Question: at which thickness of a film with (100) faces does the minimum direct gap of Sr5TeSe4 (I4/m) reach 2.5 eV, within 0.1 eV? Calculations with PBEsol in VASP are used to find out. Calculations are limited to 5, 9.9, 14.9 and 19.9 Å.

At 14.9 Å the result is 2.0 eV. The value is below the target. To learn the direction, 9.9 Å is tried next and gives 2.2 eV.

Right direction, too short a step. The next run at 5 Å gives 2.5 eV. With 2.5 eV at 5 Å, the search ends.